**Finding the biaxial strain in the (001) plane that gives HgTe (zinc blende) a chosen volume per atom**

Using VASP 6.6.1 with r2SCAN, we search for the biaxial strain in the (001) plane at which HgTe (zinc blende) reaches a volume per atom of 35.546 Å³, within 0.060 Å³. Calculations are available only at the following settings: -4.5, -3, -1.5 and 0 %.

A first run at -3 % yields 34.844 Å³. The value so far is too low. Since stretching a crystal usually gives it more volume, the next setting should lie on the side this indicates, so we try -1.5 %. It gives 35.235 Å³. A linear estimate from the last two runs puts the target at about -0.3 %. The nearest setting we can use is 0 %, and it gives 35.582 Å³. This lies close enough to the target, and we stop here.